For SnS2 (CdI2 type), the number of layers is varied until the calculated band gap equals 1.79 eV within 0.01 eV. All runs use r2SCAN+D3(BJ) in VASP. Before these calculations, the structures had been relaxed with PBE+D3(BJ). Calculations are available only at the settings 1, 2, 3 and 4 layers.

At 4 layers, the first calculation yields 1.71 eV.

The result of the first run, made at an end of the range, is too low. Only settings on one side are left, and 2 layers comes next, giving 1.84 eV.

The target lies between the results at 2 layers and 4 layers, so the next run is made at 3 layers, between the two. It gives 1.79 eV.

This meets the target of 1.79 eV within the tolerance, and the search concludes after three runs.